# A wanted phonon-limited electron mobility at 300 K for GaN (wurtzite), reached by changing the biaxial strain in the (0001) plane

Goal: the biaxial strain in the (0001) plane at which the phonon-limited electron mobility at 300 K of GaN (wurtzite) reaches 1567.3 cm²/(V s), within 3.0 cm²/(V s). Calculations use PBEsol in Quantum ESPRESSO. For the mobility, the bands were fitted to HSE06 in VASP, and the electron–phonon couplings come from a GGA in Quantum ESPRESSO. Calculations can be done for -2.25, -1.5, -0.75 and 0 % and for no other settings.

The first run is at 0 %. It gives 1597.4 cm²/(V s). An extreme setting was used for the first run. The value it gave was too high. The search can only move one way from there. -0.75 % came next. It gave 1595.5 cm²/(V s).

The change was in the right direction. A further step to -1.5 % gives 1568.3 cm²/(V s). The target was 1567.3 cm²/(V s). This result is within the tolerance. No further runs are needed.